**Search among crystals that contain gold for a target maximum zone-centre phonon frequency without LO shift**

Which of 11 crystals that contain gold has a maximum zone-centre phonon frequency without LO shift of 190.2 cm⁻¹, within 8.0 cm⁻¹? To answer this, PBEsol calculations in VASP were run for one candidate at a time.

The table below gives the known mean atomic mass of every candidate.

```
candidate,mean atomic mass (u)
Ni2AuSn (Heusler),108.3
Sc2AgAu (Heusler),98.7
LiAlAu2 (Heusler),107.0
Ba2AuClO2 (R-3m),89.8
InAu4Bi (R3),185.3
In2CuAu (P-3m1),122.5
CsAuSe (Cmcm),136.3
InCu2Au (F-43m),109.7
AuPdSnSb (P3m1),136.0
GaAuAsP (P3m1),93.1
In2Ni2Au (P3m1),108.8
```

The search drew on earlier results for crystals that contain gold, in which a higher mean atomic mass mostly coincided with a lower maximum zone-centre phonon frequency without LO shift.

Candidate 1, CsAuSe, gave a maximum zone-centre phonon frequency without LO shift of 233.9 cm⁻¹.

Since the value exceeded the target, InAu4Bi was chosen for its higher mean atomic mass of 185.3 u. Its result was 184.8 cm⁻¹.

It matched 190.2 cm⁻¹ within the tolerance, which identified it as the crystal looked for. The search took two runs.